The aim is to find, among 13 crystals of space group R-3m, one with a minimum direct gap of 2.524 eV within 0.200 eV. Candidates are calculated one after the other with DD-r2SCANH in VASP. The geometries were taken from an earlier relaxation with HSE06.

Each candidate's mean atomic mass is known beforehand and is given here.

```
candidate  mean atomic mass (u)
AlAgSe2                   73.20
LiN3                      12.24
LaCuO2                    58.61
NaN3                      16.25
NaGaO2                    31.18
AlAgS2                    49.74
SrZnO2                    46.25
LiGaO2                    27.17
GaAgO2                    52.40
BaZnO2                    58.68
CaZnO2                    34.36
AlAgO2                    41.71
KN3                       20.28
```

Since earlier results for crystals of space group R-3m mostly pair a higher mean atomic mass with a smaller minimum direct gap, the candidates are chosen accordingly. For the first candidate, GaAgO2, the minimum direct gap comes out as 3.723 eV. The result exceeds the target. The next candidate therefore has a higher mean atomic mass: LaCuO2 (58.61 u), which gives 4.834 eV. LaCuO2 does not follow the expected trend: its result moved away from the target. Other factors besides the mean atomic mass matter, and further candidates are calculated. Being above the target, this calls for a higher mean atomic mass. AlAgSe2, at 73.20 u, gives 2.459 eV. This crystal satisfies the tolerance and is the one looked for, and the search concludes after three runs.